Searching crystals of four elements for a wanted effective electron mass

Which of these 12 crystals of four elements has an effective electron mass of 0.09 mₑ, within 0.02 mₑ? The effective electron mass is calculated with PBE in CP2K, one candidate at a time. These calculations start from structures that were relaxed with PBEsol beforehand. Earlier calculations have already provided the band gap for all candidates. They are:

| candidate | structure | band gap (eV) |
|---|---|---|
| LuScSi2O7 | C2 | 4.8 |
| HfSiGe2O8 | I-4 | 1.8 |
| ZrSnPb2O6 | I4mm | 2.3 |
| Cs12Br5Cl3O2 | R32 | 2.2 |
| MgAlInO4 | R3m | 2.6 |
| BaAlInO4 | R3m | 1.7 |
| Hf2SiGeO8 | I-4m2 | 4.9 |
| Al3InAs2P2 | R3m | 1.5 |
| MgCd2Te2Se | P3m1 | 0.6 |
| AlGa7As5P3 | Pm | 1.0 |
| Ca2TaAlO6 | P4/mmm | 1.8 |
| Mg2HfSnO6 | R3 | 3.5 |

The choice is guided by earlier results for crystals of four elements, where the effective electron mass is mostly larger when the band gap is larger.

1. A first calculation for BaAlInO4 gives an effective electron mass of 0.33 mₑ.
2. That is too high, so next comes a crystal with a smaller band gap: AlGa7As5P3, at 1.0 eV. It gives 0.07 mₑ.

This crystal is the one we were after, and the search ends.